On the strain along [010] under uniaxial stress at which Al8SbAs7 (Pm) attains a prescribed transverse strain

For Al8SbAs7 (Pm), the aim is a transverse strain of -0.55 %, within 0.06 %, and the quantity to be varied is the strain along [010] under uniaxial stress. The calculations were carried out at the r2SCAN level in VASP 6.6.1. Calculations are, however, available only at -2.4, -1.2, +1.2 and +2.4 %, so the answer must be drawn from these settings alone.

We begin at +1.2 %, which gives -0.28 %. It is known that a crystal that is stretched in one direction usually shrinks across it. As the result obtained so far is too high, the search moves accordingly to +2.4 %, where the value is -0.57 %. This agrees with the target of -0.55 % to within the tolerance, and the search ends after two runs. The runs, interpolated, suggest that -0.55 % itself corresponds to approximately +2.32 %.